**Finding the strain along [0001] under uniaxial stress at which Nb3Co7Mo3 (R3m) has a desired volume per atom**

Calculations with r2SCAN in the unnamed plane-wave code were used to locate the strain along [0001] under uniaxial stress at which the volume per atom of Nb3Co7Mo3 (R3m) came to 12.83 Å³, within 0.01 Å³. Only the settings -2, -1, 0, +1 and +2 % were available for the calculations.

The starting point was 0 %, with a result of 12.89 Å³.
The next step followed from the fact that stretching a crystal usually gives it more volume. Given that the value so far was too high, -1 % was evaluated and produced 12.83 Å³.
This met the target of 12.83 Å³ within the tolerance, completing the search after two runs.